I wanted to find the strain along the line at right angles to a shortest lattice vector under uniaxial stress at which InB2N3 (single layer) has an electron affinity of 2.082 eV (tolerance 0.006 eV), so I ran Quantum ESPRESSO 7.5 with PBE at several settings. Any run I do has to be at one of 0, +0.75, +1.5 and +3 %, as no other settings are possible.

Starting at 0 %, I got a value of 2.028 eV. The value from my first run was too low, and that run had used the last setting available in that direction. That left one side only, so I tried +0.75 % and got 2.054 eV. The last two runs, joined by a straight line, point to about +1.56 %. I went with +1.5 %, the closest I could do, which gave 2.082 eV. This is close enough to 2.082 eV, and the search ended with that run.